# Searching among films that contain aluminium for a target surface energy

Using rigid-ion Morse in LAMMPS 22 Jul 2025, we calculate the surface energy of 13 films that contain aluminium one at a time until one comes to 1.642 J/m², within 0.060 J/m². The following table collects the mean nearest-neighbour distance of the candidates, as found in earlier calculations.

| candidate | crystal structure | film | mean nearest-neighbour distance (Å) |
|---|---|---|---|
| LiAlO2(001) | P4_12_12 | 4.7 Å | 1.7202 |
| ScAlCu2O4(11-20) | P-3m1 | 4.5 Å | 1.8549 |
| Sr3Al2O6(101) | I4/mmm | 3.7 Å | 1.9840 |
| ScZnAlO4(11-20) | R3m | 8.0 Å | 1.8863 |
| Al4GeO8(001) | C2/m | 15.1 Å | 1.7494 |
| Al2SiGeO7(010) | Cm | 7.8 Å | 1.6963 |
| AlCuO2(11-20) | P6_3/mmc | 5.8 Å | 1.7884 |
| Al2O3(0001) | R-3c | 8.8 Å | 1.7508 |
| Li5AlO4(010) | Pmmn | 12.8 Å | 1.8350 |
| Al2Si2O7(001) | C2/c | 4.4 Å | 1.5934 |
| ScAlMgO4(11-20) | R3m | 4.9 Å | 1.8920 |
| CaAl2O4(010) | P2_1/m | 5.7 Å | 1.9169 |
| ScAlO3(11-20) | R3c | 7.5 Å | 1.8428 |

For films that contain aluminium, previous results suggest that the surface energy is mostly lower where the mean nearest-neighbour distance is larger. The choice is guided by this.

The first candidate is Al2SiGeO7(010), with a surface energy of 2.412 J/m². The value exceeds the target, so we turn to a crystal with a larger mean nearest-neighbour distance. For ScAlO3(11-20), at 1.8428 Å, the result is 2.117 J/m². Too high. The next candidate, ScAlMgO4(11-20), has a larger mean nearest-neighbour distance (1.8920 Å) and gives 1.726 J/m². From a straight line through the last two results, the target should lie at a mean nearest-neighbour distance of about 1.9026 Å. Among the remaining crystals, CaAl2O4(010) is closest with 1.9169 Å. Its result is 1.619 J/m². This result is within the tolerance of the target value, so the search stops, having needed four runs.